**Search among crystals of space group P4/mmm for a crystal with the wanted longitudinal speed of sound**

This search goes through 12 crystals of space group P4/mmm one at a time, calculating the longitudinal speed of sound with PET-OMat-S in UPET, until one reaches 8.413 km/s within 0.200 km/s. From earlier work, the mean nearest-neighbour distance of each candidate is as follows.

```
candidate,mean nearest-neighbour distance (Å)
La2ZnPt,3.20
Ti3Ni2Mo,2.63
AlCo6Mo,2.52
Rb2GaTlCl6,2.82
AlGeAsSe,2.71
Pb4TeSe2S,3.05
TaNbSi2,2.58
FePdPt2,2.75
HfZnPd6,2.77
NbAlCN,2.18
TaRu6W,2.72
Ti2Al5Co,2.69
```

As a guide: in earlier results for crystals of space group P4/mmm, a larger mean nearest-neighbour distance usually came with a lower longitudinal speed of sound.

1. The first candidate is La2ZnPt, and its longitudinal speed of sound comes out as 2.994 km/s.
2. That is too low, so a crystal with a smaller mean nearest-neighbour distance is next: AlCo6Mo, whose mean nearest-neighbour distance is 2.52 Å. It gives 6.017 km/s.
3. Below target, hence a candidate with a smaller mean nearest-neighbour distance: NbAlCN, with 2.18 Å, giving 8.409 km/s.

With 8.409 km/s for NbAlCN, the target of 8.413 km/s is met, and the search ends after three runs.